The question here is at which strain along [11-20] under uniaxial stress the density of InAuO2 (R-3m) reaches 9.779 g/cm³, within 0.009 g/cm³. We answer it with PET-MAD-S 1.6 calculations in UPET. Runs can be done at -3, -2, -1 and 0 %, but not at any setting in between or beyond.

We start at 0 % and get 9.659 g/cm³. The current result is too low. Given that stretching a crystal usually lowers its density, the setting -2 % is the sensible next step, and it yields 9.754 g/cm³. That moved in the right direction without getting there, so we go on to -3 % and get 9.800 g/cm³. Between -3 % and -2 %, two neighbouring settings, the result crosses the target of 9.779 g/cm³, yet neither result is close enough to count. The best we can offer is -3 %, which gives 9.800 g/cm³. Linear interpolation places the target near -2.5 %.